# Finding a crystal with a set maximum gap near the Fermi level among point defects in crystals that contain aluminium

The task is to find, among 11 point defects in crystals that contain aluminium, one whose maximum gap near the Fermi level is 3.272 eV, within 0.100 eV. Candidates are calculated one after another with LAK in VASP 6.6.1. We start from the distance to the site's neighbours of each candidate, known from earlier calculations:

```
candidate	crystal structure	defect	mean distance to neighbours (Å)
Al3GaSb2P2	P-4m2	Sn-doped, cell of 32 atoms	2.6524
AlIn4As5	R3m	25% Cd	2.6972
Al5InSb6	Pm	Zn-doped, cell of 24 atoms	2.7018
Al4AsP3	P-4m2	25% Ge, +1.5% biaxial strain in the (001) plane	2.4630
MgAl2O4	R3m	N-doped, cell of 28 atoms	1.9803
Al5GaN6	Cm	16.7% C	1.9997
BaAlSiH	P3m1	Sn-doped, +0.5% biaxial strain in the (0001) plane, cell of 36 atoms	1.9175
ScAl2InN4	R-3m	12.5% Si	2.0141
Al2GaN3	P6_3mc	Ge-doped, cell of 48 atoms	1.9806
Al3Ga3AsP5	Pmm2	Sn-doped, cell of 24 atoms	2.6310
Sc2Al3GaN6	Amm2	O-doped, cell of 24 atoms	2.2190
```

Among point defects in crystals that contain aluminium, a larger distance to the site's neighbours has mostly gone with a smaller maximum gap near the Fermi level in earlier results, and this guides which candidate we try. First up is N-doped MgAl2O4, which gives 4.177 eV. That result is too high, so a crystal with a larger distance to the site's neighbours comes next: O-doped Sc2Al3GaN6, whose distance to the site's neighbours is 2.2190 Å. It gives 2.554 eV. The result is below the target, which points to a crystal with a smaller distance to the site's neighbours. For ScAl2InN4 with 12.5% Si, with a distance to the site's neighbours of 2.0141 Å, the value obtained is 1.962 eV. ScAl2InN4 with 12.5% Si does not follow the rule of thumb: its result lies further from the target. Other things besides the distance to the site's neighbours matter, and the search continues. Because the result is too low, Ge-doped Al2GaN3 is calculated next. Its distance to the site's neighbours of 1.9806 Å is smaller, and it yields 3.349 eV. This crystal meets the target, and the search ends after four runs.